Here we search for the pressure that gives Cu (fcc) a change in volume per atom of −3.633 %, within 0.300 %, using PBEsol in Quantum ESPRESSO 7.5. Keep in mind that runs can be done at 3, 6, 9 and 12 GPa and nowhere in between.

The first run, at 3 GPa, gives −1.533 %. The first result, taken at an end of the range, was too high. That leaves settings on one side only, so we go on with 9 GPa, which yields −4.527 %. A linear estimate from the last two runs points to about 7.2 GPa, so we run at 6 GPa, the closest setting, and get −3.101 %. The target of −3.633 % lies between the results for 6 GPa and 9 GPa, yet both miss the tolerance. We therefore report 6 GPa, the closer one, with −3.101 %. Drawing a line between the two results, we would reach the target near 7.1 GPa.

The following table summarises each run in the order of calculation.

| pressure (GPa) | change in volume (%) |
|---|---|
| 3 | −1.533 |
| 9 | −4.527 |
| 6 | −3.101 |